Pressure as a control parameter for the volume per atom of SiS2 (CdI2 type)

The question addressed here is at which pressure the volume per atom of SiS2 (CdI2 type) reaches 15.9 Å³, within 0.1 Å³. It is answered by rev-vdW-DF2 calculations in Quantum ESPRESSO 7.5. Runs can be performed at 0, 2, 4 and 8 GPa and at no other settings.

A first calculation at 0 GPa gives 18.2 Å³. The current value is too high. It is known that pressure lowers the volume per atom. The search therefore moves to 4 GPa, which yields 16.7 Å³. Linear estimation from the last two results places the target near 6.1 GPa. The closest setting available is 8 GPa, where the value is 15.9 Å³. The target is reached at 8 GPa, where the value is 15.9 Å³. In total, three runs were required.

The runs described above are listed below in the order in which they were performed.

| pressure (GPa) | volume per atom (Å³) |
|---|---|
| 0 | 18.2 |
| 4 | 16.7 |
| 8 | 15.9 |